## Which of the crystals of space group I-4m2 has the wanted volume per atom

The task is to find, among 9 crystals of space group I-4m2, one whose volume per atom is 36.60 Å³ to within 0.40 Å³. Each candidate is calculated separately with PBEsol in SIESTA. The following table gives the known mean atomic mass for each candidate.

```
candidate	mean atomic mass (u)
Al2GaSb3	81.49
AlGa2Sb3	88.62
CdPb4Se5	133.61
RbHg2AsSe	128.11
RbCd2AsSe	92.84
Sn4Pb	136.41
Si2Sn	58.29
RbZn2AsSe	74.02
GaIn4Sb3As2	104.41
```

For crystals of space group I-4m2, earlier results show that mean atomic mass and volume per atom mostly rise together: a higher mean atomic mass usually means a larger volume per atom. The choice follows from this. We begin with AlGa2Sb3. Its volume per atom comes out as 29.27 Å³. The value falls short of the target, which points to a crystal with a higher mean atomic mass. Sn4Pb has 136.41 u, and its calculation gives 36.73 Å³. This crystal meets the target of 36.60 Å³ within the tolerance, so it is the one we wanted.